**Selecting from crystals that contain silicon by maximum zone-centre phonon frequency without LO shift**

Which of the 10 crystals that contain silicon has a maximum zone-centre phonon frequency without LO shift of 420.4 cm⁻¹, within 7.0 cm⁻¹? We calculate the maximum zone-centre phonon frequency without LO shift of one candidate after another with PET-OMat-S in UPET.

Earlier calculations provide the volume per atom for each of the candidates, which we collect in the table below.

\begin{tabular}{lr}
\hline
candidate & volume per atom (Å³) \\
\hline
Y2Pd2SiTe (R3m) & 22.9 \\
Pd2PtWSi4 (Pm) & 15.1 \\
Si3P4 (P-43m) & 18.8 \\
Nb2V2Si4As3P (I4mm) & 15.2 \\
HfTa2Si6 (C222) & 15.2 \\
CoPdRuSi6 (Imm2) & 14.5 \\
SiGe3 (R3m) & 22.9 \\
ZrHfCu2Si4 (P4mm) & 15.4 \\
Si3Pb3N8 (R3) & 13.2 \\
Si5GeSb8 (Pm) & 33.1 \\
\hline
\end{tabular}

Among crystals that contain silicon, a larger volume per atom has mostly gone together with a lower maximum zone-centre phonon frequency without LO shift in earlier results. This trend, which we apply only within crystals that contain silicon, guides our choice.

1. Beginning with Pd2PtWSi4, we find a maximum zone-centre phonon frequency without LO shift of 385.0 cm⁻¹.
2. The value is too low. A smaller volume per atom should help, so we take CoPdRuSi6, whose volume per atom is 14.5 Å³, and obtain 418.7 cm⁻¹.

The search is finished after two runs, since CoPdRuSi6 gives 418.7 cm⁻¹ and so meets the target of 420.4 cm⁻¹.